Control of the density of KTaO3 (cubic perovskite) by way of the biaxial strain in the (001) plane

The task is to determine the biaxial strain in the (001) plane that brings the density of KTaO3 (cubic perovskite) to 6.91 g/cm³ ± 0.01 g/cm³, by calculations with PBEsol in VASP 6.6.1. Only the settings -0.75, 0, +0.75 and +1.5 % can be computed.

The first run, at -0.75 %, gives 7.09 g/cm³. The value so far is too high. Since stretching a crystal usually lowers its density, the next setting is +0.75 %. It gives 6.92 g/cm³. This is within the tolerance, and the search ends.